## Which of the crystals of space group Fm-3m that contain oxygen has the shear modulus I want?

The aim is a crystal with a shear modulus of 83.25 GPa, within 1.00 GPa, chosen from 10 crystals of space group Fm-3m that contain oxygen. Candidates are calculated one by one with LDA in VASP 6.6.1.

From earlier calculations I already know the volume per atom of each candidate:

\begin{tabular}{lr}
\hline
candidate & volume per atom (Å³) \\
\hline
Ba6GeSnO2 & 29.59 \\
BaLaFe2O6 & 11.12 \\
LiHf2BiO6 & 13.10 \\
SrTi2PbO6 & 11.65 \\
SrHf2PbO6 & 13.50 \\
SrTi2SnO6 & 11.56 \\
Ba2ZrTiO6 & 13.31 \\
BaSrZr2O6 & 14.12 \\
SrCaTi2O6 & 11.29 \\
Ba2ZrPbO6 & 14.72 \\
\hline
\end{tabular}

Earlier results for crystals of space group Fm-3m that contain oxygen show that those with a larger volume per atom mostly have a lower shear modulus. I use this to guide my choice.

The first candidate is BaLaFe2O6. It gives 110.93 GPa.

The result is too high. The next candidate should have a larger volume per atom, so I take Ba2ZrPbO6, with 14.72 Å³, and obtain 83.67 GPa.

This is close enough to the target of 83.25 GPa, so I stop here with this crystal after two runs.